Selecting the biaxial strain in the (100) plane for a given volume per atom in GaIn3Te2Se2 (F222)

For GaIn3Te2Se2 (F222), the biaxial strain in the (100) plane is to be found at which the volume per atom equals 30.990 Å³ within 0.040 Å³. To this end, a series of calculations is performed in UPET 0.3.1 with PET-OMat-S. Runs were possible at 0, +0.5, +1 and +1.5 % only, and the discussion below is confined to these settings.

Beginning at +1.5 %, the first run returns 31.262 Å³. At +1 %, the calculation gives 31.009 Å³. This setting was selected because the preceding value was too high and because stretching a crystal usually gives it more volume. This is sufficiently close to the target value of 30.990 Å³, and the search ends here.